# Looking through crystals of space group Pnnm that contain tin for a given density of states near the Fermi level

Among 8 crystals of space group Pnnm that contain tin, which one has a density of states near the Fermi level of 0.332 states/eV per atom to within 0.010 states/eV per atom? We calculate the density of states near the Fermi level with PBE in VASP 6.6.1, taking one candidate at a time.

The table below gives the mean atomic mass of each candidate, which is known beforehand.

```json
[
  {"candidate": "CuPdSn2", "mean atomic mass (u)": 101.85},
  {"candidate": "CoNiSn2", "mean atomic mass (u)": 88.76},
  {"candidate": "CuAuSn2", "mean atomic mass (u)": 124.48},
  {"candidate": "NiPtSn2", "mean atomic mass (u)": 122.80},
  {"candidate": "CoCuSn2", "mean atomic mass (u)": 89.97},
  {"candidate": "CuAgSn2", "mean atomic mass (u)": 102.21},
  {"candidate": "CuPtSn2", "mean atomic mass (u)": 124.01},
  {"candidate": "NiCuSn2", "mean atomic mass (u)": 89.91}
]
```

Among crystals of space group Pnnm that contain tin, a higher mean atomic mass mostly goes with a lower density of states near the Fermi level, as earlier results show. This tells us which candidates to try first.

We begin with CuPdSn2, whose density of states near the Fermi level comes out at 0.375 states/eV per atom.

We are above the target, so a crystal with a higher mean atomic mass comes next. For CuAgSn2, with 102.21 u, the value is 0.351 states/eV per atom.

This is too high, so the next candidate should have a higher mean atomic mass. We take NiPtSn2, with a mean atomic mass of 122.80 u, and obtain 0.414 states/eV per atom.

Here the rule of thumb fails, since NiPtSn2 lies further from the target than before. Other factors besides the mean atomic mass play a part, and the search continues. We are above the target, so a crystal with a higher mean atomic mass comes next. For CuAuSn2, with 124.48 u, the value is 0.337 states/eV per atom.

With this value inside the tolerance, the search is complete after four runs, and this crystal is the one sought.